**Formation energy of BaCl2 (Pnma) as a function of share of Cl replaced by I**

The aim is to find the share of Cl replaced by I at which the formation energy of BaCl2 (Pnma) equals −1.97 eV/atom to within 0.03 eV/atom. Calculations were performed with PET-OMAD-S in UPET. Within this data set, the setting takes the values 0, 12.5, 62.5, 87.5 and 100 % only.

At 12.5 %, the first calculation yields −2.52 eV/atom. As the value is below the target and its dependence on the setting is not yet known, a further run was made at 0 %, yielding −2.60 eV/atom. The last two results, connected by a straight line, meet the target at about 98 %. At 100 %, the closest available setting, the result is −1.95 eV/atom. The deviation from the target of −1.97 eV/atom is within the tolerance, and the search ends after three runs.

The complete set of runs, in the order performed, is given in the following table.

```
share replaced (%),formation energy (eV/atom)
12.5,-2.52
0,-2.60
100,-1.95
```